The strain along [100] under uniaxial stress at which the mean nearest-neighbour distance of HfSi (Pnma) reaches 2.5575 Å, within 0.0005 Å, is determined from calculations with MACE-MPA-0 in MACE. Runs are possible at -2, -1, 0, +1 and +2 % only, and no other settings were considered.

The initial run is performed at 0 % and gives 2.5601 Å. The result exceeds the target. The direction of change cannot be inferred from one run alone, so a second run is made at -1 %. It gives 2.5628 Å. The last two runs define a straight line that meets the target near +1.0 %. The closest setting that can be used is +1 %, which gives 2.5577 Å. The target value, 2.5575 Å, is thus reached within the tolerance, and the search was stopped.